For BAs (zinc blende), the biaxial strain in the (110) plane is sought at which the density comes to 5.185 g/cm³, within 0.010 g/cm³. Each run is a calculation with PET-OMat-S in UPET. The set of settings at which calculations were possible is limited to -1, 0, +1 and +2 %.

At 0 %, the initial run yields 5.093 g/cm³. The value obtained so far is too low. Since stretching a crystal usually lowers its density, the next run uses -1 %, which gives 5.179 g/cm³. This value meets the target of 5.185 g/cm³ within the tolerance, so no further runs are required.